Goal: find the thickness of a film with (11-20) faces at which the electron affinity of MgZnO2 (P3m1) reaches 3.15 eV, within 0.01 eV. Calculations with HSE06 in VASP. These calculations start from structures relaxed with PBE. Only 4.9, 6.6, 8.2 and 9.9 Å are open for calculation.

The first calculation, at 8.2 Å, returns 3.19 eV.

The value is above target. To find the direction, a second run at 4.9 Å gives 3.04 eV.

Between 4.9 Å and 8.2 Å the target is crossed, so 6.6 Å is tried: 3.15 eV.

This is within tolerance of the target, so the search ends.